## Finding a crystal with a chosen elastic constant C11 among crystals of space group P-6m2

Among 9 crystals of space group P-6m2, one with an elastic constant C11 of 144.5 GPa (tolerance 10.0 GPa) is sought. Each candidate is calculated separately, rev-vdW-DF2 in Quantum ESPRESSO. From earlier calculations, the volume per atom of each candidate is known:

```
candidate  volume per atom (Å³)
GaBAsN                     16.3
WMoS4                      18.0
WMoSe4                     20.5
GaP                        23.3
BN                          8.9
MoTeSe                     23.0
GaN                        13.7
TaWTe4                     26.6
BP                         16.1
```

For crystals of space group P-6m2, earlier results link volume per atom and elastic constant C11: where the volume per atom is larger, the elastic constant C11 is mostly lower. This sets the order of the search.

BN is calculated first and gives 881.6 GPa. Too high, so a crystal with a larger volume per atom is next: TaWTe4 (volume per atom 26.6 Å³). It gives 116.8 GPa. Below target. Next is MoTeSe, with a smaller volume per atom of 23.0 Å³: 150.1 GPa. This crystal matches the target within the tolerance, which ends the search after three runs.